# Finding the pressure at which Hf3C2 (P6_3/mmc) reaches a target lattice parameter c

Goal: find the pressure that gives Hf3C2 (P6_3/mmc) a lattice parameter c of 16.2480 Å, to within 0.0100 Å. Method: r2SCAN in VASP. Only 0, 1.5, 3 and 6 GPa can be used as settings.

Starting at 0 GPa gives 16.3130 Å.

So far the value is too high. Physics helps here: pressure usually shortens the lattice parameters. The next run therefore uses 1.5 GPa and gives 16.2465 Å.

That is close enough to 16.2480 Å. We stop here.